Calculations with PBE in the unnamed code are used to find the pressure at which the density of TaGe2 (fluorite) equals 12.4 g/cm³ within 0.2 g/cm³. The available settings are -2, -1, 0, 3, 7, 15, 30, 50, 75 and 100 GPa. No other setting can be run.

The search begins at 0 GPa, with a result of 8.8 g/cm³.

It is known that pressure raises the density. Because the current value is too low, the next run used 30 GPa and obtained 10.7 g/cm³.

A straight line through the last two runs reaches the target at about 56.8 GPa. The nearest available setting, 50 GPa, gives 11.6 g/cm³.

By a straight line through the last two runs, the target lies at about 67.8 GPa. Taking the nearest setting, 75 GPa, the result is 12.5 g/cm³.

This is within the tolerance. The search is complete after four runs.

Each run mentioned above appears in the table below, listed in the order it was made.

<table>
<tr><th>pressure (GPa)</th><th>density (g/cm³)</th></tr>
<tr><td>0</td><td>8.8</td></tr>
<tr><td>30</td><td>10.7</td></tr>
<tr><td>50</td><td>11.6</td></tr>
<tr><td>75</td><td>12.5</td></tr>
</table>